This section describes a search among 10 crystals that contain hafnium for a formation energy of −0.5322 eV/atom, within a tolerance of 0.1000 eV/atom. Each candidate was calculated in turn with PBEsol as implemented in SIESTA 5.4.2.

Below, the candidates are listed together with their mean nearest-neighbour distance from earlier calculations.

```
candidate,structure,mean nearest-neighbour distance (Å)
HfAlCu,half-Heusler,2.569
LaHfCoAu,Amm2,2.578
Hf2Nb4C5,C2,2.161
HfTi3NbN5,Imm2,2.135
HfVF6,Fm-3m,1.998
ZrHfO4,P2_1/c,2.082
Ca3Hf3Pb2C2,P-4m2,2.498
Hf3SnS8,R-3m,2.543
Zr2HfTiO8,I-42m,1.982
HfSn3O8,Cm,2.012
```

The choice is guided by earlier results for crystals that contain hafnium: those with a larger mean nearest-neighbour distance mostly also have a higher formation energy. The first candidate is Zr2HfTiO8, whose formation energy comes out as −3.5394 eV/atom. Since the result is too low, we moved to a larger mean nearest-neighbour distance and calculated Hf3SnS8 (2.543 Å), obtaining −1.3617 eV/atom. The value lies below the target. A crystal with a larger mean nearest-neighbour distance is therefore next: LaHfCoAu, whose mean nearest-neighbour distance is 2.578 Å. It gives −0.2238 eV/atom. This is too high, so the next candidate should have a smaller mean nearest-neighbour distance. We chose HfAlCu, with a mean nearest-neighbour distance of 2.569 Å, which gives −0.2452 eV/atom. After four runs, the search was stopped without a match. Read together with the selection rule, the computed values point to a mean nearest-neighbour distance between 2.543 Å and 2.569 Å, but none of the remaining candidates lies in that range. Of all results, that of HfAlCu came closest, at −0.2452 eV/atom.